Among 11 crystals that contain zinc, I searched for one with a band gap of 2.503 eV, within 0.080 eV. The calculations used HSE06@PBE in GPAW, one candidate per run. The crystal structures had been relaxed beforehand with PBEsol, a different method from the one used here. Below is the mean atomic mass of each candidate, known before the search.

```
candidate          mean atomic mass (u)
MgZn4CdO6 (P3m1)                   41.2
ZnCd4Te5 (Cm)                     115.3
Zn2GeSnO6 (R3)                     41.8
ZnH4SeN2 (P2_1)                    22.0
MgZn3O4 (Pmm2)                     35.6
CaZnO2 (R-3m)                      34.4
MgZnO2 (P-6m2)                     30.4
ZnHg2PbTe4 (Aem2)                 148.0
Zn3Cd4Te6Se (Cm)                  106.5
ZnGeAsP (P-4)                      61.0
Mg3ZnCd2Se6 (P1)                   69.7
```

Among crystals that contain zinc, a higher mean atomic mass mostly goes with a smaller band gap. That is what earlier results show. It guided my choice here. The search began with ZnHg2PbTe4. That gives 0.905 eV. This falls short. Mg3ZnCd2Se6 has a lower mean atomic mass, 69.7 u, so I tried it next. It gives 2.470 eV. So this is the crystal that meets 2.503 eV.